# Identifying a crystal with the required minimum direct gap among films that contain iodine

The aim is to identify which of 9 films that contain iodine has a minimum direct gap of 3.1 eV, within 0.1 eV. The minimum direct gap is calculated for one candidate at a time, using PBE in Quantum ESPRESSO. Values of the mean nearest-neighbour distance from earlier calculations are available for each candidate and are shown in the table below.

| candidate | crystal structure | film | mean nearest-neighbour distance (Å) |
|---|---|---|---|
| CsTlICl(110) | P4mm | 14.1 Å | 3.198 |
| Cu2ICl(010) | Pmc2_1 | 7.0 Å | 2.376 |
| CsInI2(10-10) | P-3m1 | 13.4 Å | 3.494 |
| CsI3(001) | Pnma | 5.2 Å | 3.180 |
| Cs6IClO2(11-20) | P-6m2 | 16.2 Å | 3.007 |
| K4I2O(100) | I4/mmm | 8.0 Å | 2.896 |
| Ag2IBr(100) | P4/nmm | 4.3 Å | 2.716 |
| CsPbI3(010) | Pnma | 4.9 Å | 3.191 |
| Y3C2I(11-20) | P-3m1 | 7.5 Å | 2.458 |

In earlier results for films that contain iodine, those with a larger mean nearest-neighbour distance have mostly shown a larger minimum direct gap. The search makes use of this relation when selecting candidates. The first candidate is Y3C2I(11-20), whose minimum direct gap comes out as 0.6 eV. Being below the target, this result points to a crystal with a larger mean nearest-neighbour distance. CsTlICl(110), whose mean nearest-neighbour distance is 3.198 Å, gives 3.0 eV. With this result the search is complete after two runs. The crystal matches 3.1 eV within the tolerance.